At which biaxial strain in the (001) plane does the minimum direct gap of HfO2 (P2_1/c) reach 4.720 eV, within 0.007 eV? We answer this with a series of r2SCAN calculations in VASP 6.6.1. Only the settings -1.2, 0, +1.2 and +2.4 % were available for the calculations, and any answer must be drawn from them.

We begin at 0 %, which yields 4.666 eV.

Since the value is too low and one point gives no direction, we try +2.4 % next, which yields 4.568 eV.

From the last two runs, a linear estimate puts the target at roughly −1.3 %. At −1.2 %, the closest setting available, the result is 4.717 eV.

This meets the target of 4.720 eV within the tolerance, and the search stops.